The question addressed here is what biaxial strain in the (0001) plane gives Mg2Zn3SeS4 (R3m) a density of 3.423 g/cm³, to within 0.010 g/cm³. Each step is a calculation with PET-MAD-S 1.6, carried out in UPET. The available settings are limited to 0, +1.5, +3 and +4.5 %.

A first calculation at +4.5 % returns 3.306 g/cm³. The value so far is too low. Since stretching a crystal usually lowers its density, the next run used +3 %, which gave 3.366 g/cm³. The last two runs, joined by a straight line, point to about +1.6 %. Taking the nearest available setting, +1.5 %, gives 3.430 g/cm³. This is within the tolerance of the target, so the search ends here.

Below is a complete list of the runs described in this section, in chronological order.

| strain (%) | density (g/cm³) |
|---|---|
| 4.5 | 3.306 |
| 3 | 3.366 |
| 1.5 | 3.430 |